## Adjustment of strain along [001] under uniaxial stress to obtain a prescribed band gap for SiGeO4 (Cmmm)

This section describes a search for the strain along [001] under uniaxial stress that brings the band gap of SiGeO4 (Cmmm) to 3.02 eV, with a tolerance of 0.03 eV. All runs use PBEsol in FLEUR. Only the settings -2.4, -1.2, 0, +1.2 and +2.4 % are available for runs.

The first run is made at +1.2 % and gives 2.92 eV.

This value is below the target. Since the direction of the required change cannot be inferred from a single run, a second run is made at +2.4 %, which gives 2.79 eV.

From a linear estimate based on the last two results, the target is expected near +0.3 %. The closest setting that can be used is 0 %, where 3.04 eV is obtained.

With this result inside the tolerance, the search is complete after three runs.